For CdHgTeS (P3m1), we look for the biaxial strain in the (11-20) plane at which the density equals 6.621 g/cm³ to within 0.006 g/cm³. Each run uses PBEsol in VASP. We can run the calculation at 0, +0.5, +1 and +1.5 %, but not at any other setting.

A first run at +0.5 % yields 6.605 g/cm³. So far the result is too low. It is known that stretching a crystal usually lowers its density. This points to 0 % as the next setting, which yields 6.634 g/cm³. Neither 0 % nor +0.5 % meets the tolerance, although the target of 6.621 g/cm³ lies between their results and the two settings are neighbours. The closest result is 6.634 g/cm³, from 0 %. Drawing a straight line between both results gives about +0.22 % for the target.